**Finding the biaxial strain in the (001) plane that gives MnFeNi3Pd3 (P-4m2) a chosen in-plane stress**

This entry seeks the biaxial strain in the (001) plane at which MnFeNi3Pd3 (P-4m2) has an in-plane stress of -2.48 GPa. A deviation of 0.20 GPa is accepted. The runs use PBEsol in VASP 6.6.1. Each run must use one of the settings -1, -0.5, +0.5 and +1 %.

At +0.5 % the result is 1.18 GPa. The result up to now is too high. The relevant fact is that more stretching needs more tensile stress. This points toward -0.5 %. At -0.5 % the value is -1.26 GPa.

The last two runs define a straight line. It meets the target at about -1.00 %. At -1 %, the nearest setting, the value is -2.60 GPa. This lies within the tolerance, and the search ends.